**Looking through crystals that contain molybdenum for a given formation energy**

This entry records a search among 8 crystals that contain molybdenum for a formation energy of -0.5049 eV/atom, within 0.0300 eV/atom. I run rev-vdW-DF2 in VASP for one candidate at a time. Each candidate is listed with its mean atomic mass, known beforehand.

| candidate | structure | mean atomic mass (u) |
|---|---|---|
| Mo4TeSe4S3 | P3m1 | 77 |
| PtMo3Te3Se5 | P3m1 | 105 |
| V3MoTe2Se6 | Pm | 81 |
| CrMo3O12 | Pm | 33 |
| WMo3S8 | Pm | 61 |
| NbW2MoS8 | Pmm2 | 68 |
| ReW2MoTe8 | Pmm2 | 139 |
| HfMo2Se6 | P-3m1 | 94 |

Among crystals that contain molybdenum, a higher mean atomic mass has mostly gone with a higher formation energy in earlier results, so I let that guide which candidate to try. My first calculation is for CrMo3O12. The result is -1.9665 eV/atom. The result is too low. Next is PtMo3Te3Se5, whose mean atomic mass is higher at 105 u, and it gives -0.3633 eV/atom. Going by a straight line through the last two results, the target lies near a mean atomic mass of 99 u. The closest remaining candidate is HfMo2Se6, at 94 u, which gives -0.6846 eV/atom. This entry ends the search. Judging by the computed values and the rule I followed, the target crystal would need a mean atomic mass from 94 u to 105 u. I could not find an untried candidate within those bounds. Of all results, PtMo3Te3Se5's -0.3633 eV/atom was the closest.